Among 13 crystals that contain oxygen, which one has a band gap of 5.4 eV, within 0.2 eV? Calculations with PBE+D3(BJ) in CP2K 2026.2 check one candidate at a time. Earlier calculations provide the volume per atom. The table shows it for each candidate.

| candidate | volume per atom (Å³) |
|---|---|
| As2O3 (P-3m1) | 11.708 |
| K2Sn2O3 (R-3m) | 21.596 |
| ZnO (zinc blende) | 12.145 |
| BaCa3O4 (C2/m) | 15.936 |
| AlBiO3 (R3c) | 11.161 |
| SrO10 (P4/mcc) | 13.048 |
| Mg2Sn3O5 (I-4m2) | 16.842 |
| Cu2O (Pn-3m) | 13.021 |
| Cs6IBrO2 (P4/mmm) | 40.474 |
| Li2O (antifluorite) | 7.863 |
| Mg2SiO4 (spinel) | 9.562 |
| SiGeO4 (C222_1) | 13.836 |
| MgGeO3 (R-3) | 10.092 |

Earlier results for crystals that contain oxygen show that a larger volume per atom mostly goes with a smaller band gap. We use this to choose.

1. Cs6IBrO2 is calculated first. Its band gap is 0.2 eV.
2. The value is too low. A smaller volume per atom should help, so we try Mg2Sn3O5 (16.842 Å³). It gives 0.0 eV.
3. The rule of thumb did not hold for Mg2Sn3O5. Its result moved away from the target. The volume per atom is not all that counts. The search goes on. To bring the value up, Li2O is chosen for its smaller volume per atom of 7.863 Å³. It yields 5.3 eV.

So this is the crystal we wanted. It meets 5.4 eV.